# Progress report: searching crystals of four elements for a given formation energy

The question is which of 14 crystals of four elements has a formation energy of -1.6033 eV/atom, within 0.1000 eV/atom. I answer it by calculating the candidates one after another with SevenNet-0 in SevenNet. Here are the known values of the mean nearest-neighbour distance for the candidates, taken from earlier calculations.

| candidate | mean nearest-neighbour distance (Å) |
|---|---|
| HfZnCu2S4 (I-42m) | 2.34 |
| LiAlSn2O6 (Pmm2) | 1.96 |
| HfTa3Nb2N6 (Cm) | 2.18 |
| Ba2ZnB6O12 (R-3) | 1.53 |
| Na3TaNb2O9 (Cmmm) | 2.16 |
| La3TiAl2O9 (Cmmm) | 2.05 |
| LiTi2AlO6 (P4/mmm) | 2.05 |
| Y4ZnP4O (P-43m) | 2.28 |
| GaB3Sb2As2 (P3m1) | 2.18 |
| ZrMnAlCo (F-43m) | 2.65 |
| Sr2CeWS6 (P4/mmm) | 2.63 |
| La2TaSbO8 (Cm) | 2.05 |
| Hf2Ti2TaN5 (R3m) | 2.18 |
| CaNb2PbO6 (P4/mmm) | 2.18 |

For crystals of four elements, the formation energy is mostly higher where the mean nearest-neighbour distance is larger, according to earlier results. This guided my choice.

1. The first calculation, for LiAlSn2O6, gives -1.7935 eV/atom.
2. The value is too low. So the next pick is La3TiAl2O9, whose mean nearest-neighbour distance is larger, at 2.05 Å. It gives -3.2916 eV/atom.
3. The result for La3TiAl2O9 moved away from the target, against the rule of thumb, so the mean nearest-neighbour distance is not all that counts. I continue the search. Since the result is too low, I moved to Sr2CeWS6, whose mean nearest-neighbour distance is larger at 2.63 Å. The result is -1.2379 eV/atom.
4. The value is above the target. I therefore chose HfZnCu2S4, with its smaller mean nearest-neighbour distance of 2.34 Å, and got -0.7744 eV/atom.
5. Against the rule of thumb, HfZnCu2S4 took the result further from the target. The mean nearest-neighbour distance is clearly not the only factor, and the search goes on. Since the result is too high, I moved to Na3TaNb2O9, whose mean nearest-neighbour distance is smaller at 2.16 Å. The result is -2.5054 eV/atom.
6. From a linear estimate over the last two runs, the mean nearest-neighbour distance should be about 2.25 Å. The closest remaining candidate is Y4ZnP4O at 2.28 Å, which gives -1.5351 eV/atom.

This crystal is the one that matches the target of -1.6033 eV/atom, so the search is complete.